The question here is which of 11 crystals of space group P3m1 that contain phosphorus has a density of 3.720 g/cm³, to within 0.080 g/cm³. I calculated the density of the candidates one after another with GFN1-xTB, using tblite 0.8.0. The table below gives the known mean atomic mass of every candidate.

| candidate | mean atomic mass (u) |
|---|---|
| In3As2P | 87.5 |
| AlGaIn2P4 | 56.3 |
| Al8As7P | 48.2 |
| AlB3AsP3 | 28.4 |
| In2AsP | 83.9 |
| In6As5P | 91.2 |
| Ga6As5P | 68.7 |
| B2AsP | 31.9 |
| Al2AsP | 40.0 |
| In4As3P | 89.4 |
| Ga2AsP | 61.3 |

Among crystals of space group P3m1 that contain phosphorus, a higher mean atomic mass has in earlier calculations mostly gone together with a higher density, and I relied on this to choose the next candidate.

My first calculation was for AlB3AsP3, giving 3.258 g/cm³. Since the result is below the target, the next candidate was Al2AsP, with a higher mean atomic mass of 40.0 u. This gave 3.094 g/cm³. For Al2AsP the value moved away from the target rather than toward it. The mean atomic mass therefore does not account for everything, but I kept using it as a guide. Since the result is below the target, the next candidate was Ga2AsP, with a higher mean atomic mass of 61.3 u. This gave 4.396 g/cm³. A linear estimate from the last two results places the target near a mean atomic mass of 50.2 u. The nearest remaining candidate is Al8As7P, with 48.2 u, which gave 3.706 g/cm³. I find that Al8As7P satisfies the target with 3.706 g/cm³, reached after four runs in total.